### A search through crystals that contain magnesium for a given band gap

Among 13 crystals that contain magnesium, the search looks for one whose band gap comes to 0.576 eV, give or take 0.100 eV, calculating candidates one by one with PBEsol in Quantum ESPRESSO 7.5.

What earlier calculations tell us about the mean nearest-neighbour distance of the candidates is summarised in this table.

```
candidate    structure  mean nearest-neighbour distance (Å)
Mg3Zn2Se5         Immm                                2.655
MgTiB2O6           R-3                                1.514
MgCd2HgS4        I-42m                                2.478
Mg6TeSeS4         P3m1                                2.480
Mg2Pb        CdI2 type                                3.176
Mg2ZnCdS4         P4mm                                2.552
Mg5Au              R32                                3.002
BaMg2Bi2         P-3m1                                3.074
MgZn2Se3         I-4m2                                2.465
LaMg2Ni9          R-3m                                2.484
Mg2Cd2Te3Se       Fmm2                                2.678
LaMgTl           P-62m                                3.103
Ca3MgF8          Pm-3m                                2.247
```

For crystals that contain magnesium, previous calculations show that those with a larger mean nearest-neighbour distance usually have a smaller band gap, and the search makes use of this trend.

The search starts with Mg2Pb, which gives 0.000 eV. Being too low, the result points towards a smaller mean nearest-neighbour distance, so BaMg2Bi2 is tried next. Its mean nearest-neighbour distance is 3.074 Å, and it yields 0.513 eV. This is within the tolerance of the target value, so this crystal is the answer.